Here we look for a crystal with a band gap of 2.04 eV, within 0.08 eV, among 10 crystals that contain lead. One candidate at a time is calculated with PBEsol using GPAW.

Earlier calculations give the formation energy of each candidate, listed in the table below.

| candidate | structure | formation energy (eV/atom) |
|---|---|---|
| SrHf2PbO6 | P4/mmm | −2.95 |
| Pb4TeSe3 | Cmmm | −0.48 |
| PbTiO3 | R3m | −2.36 |
| PbS2 | I4/mcm | −0.35 |
| Ba3Ti2PbO9 | Cmmm | −2.69 |
| CaZr2Pb2 | P4/nmm | 0.03 |
| ZrTi2Pb3O9 | Cmm2 | −2.42 |
| TiPbTeO2 | P4/mmm | −1.29 |
| BePbS2 | R-3m | −0.45 |
| Sr2HfPbO6 | Amm2 | −2.53 |

For crystals that contain lead, earlier results show a common pattern: when the formation energy is higher, the band gap is mostly smaller. Let's use that to pick candidates.

We begin with PbS2. Its calculated band gap is 0.00 eV. Because the result is too low, we choose PbTiO3, whose formation energy of −2.36 eV/atom is lower. Its result is 2.10 eV. Here we have found the crystal we wanted, after two runs.